## Search over biaxial strain in the (0001) plane for the density of Sn2TeSeS2 (P3m1)

Looking for the biaxial strain in the (0001) plane that gives Sn2TeSeS2 (P3m1) a density of 5.56 g/cm³ (within 0.01 g/cm³). Using PBE+D3(BJ) in VASP. Settings are limited to -2, -1, 0, +1 and +2 %. Other values cannot be run.

Started at 0 %. Result: 5.60 g/cm³. Value too high at this point. Stretching a crystal usually lowers its density, so we try +1 % next. The run gives 5.55 g/cm³. That is within the tolerance. We stop here. Interpolating between runs, exactly 5.56 g/cm³ would come at about +0.80 %.